At which strain along [100] under uniaxial stress does the density of OsP2 (Pnnm) reach 9.45 g/cm³, within 0.01 g/cm³? Calculations with PBEsol in CP2K 2026.2 answer this. Only -2, -1, 0, +1 and +2 % are possible as settings for the runs.

At 0 %, the first value is 9.54 g/cm³. So far the result is too high. It is known that stretching a crystal usually lowers its density. This points to +1 % as the next setting, which gives 9.50 g/cm³. Drawing a straight line through the last two results puts the target near +2.3 %. The next run is at +2 %, the nearest setting available, and gives 9.45 g/cm³. That lies within the tolerance around the target of 9.45 g/cm³. The search stops here.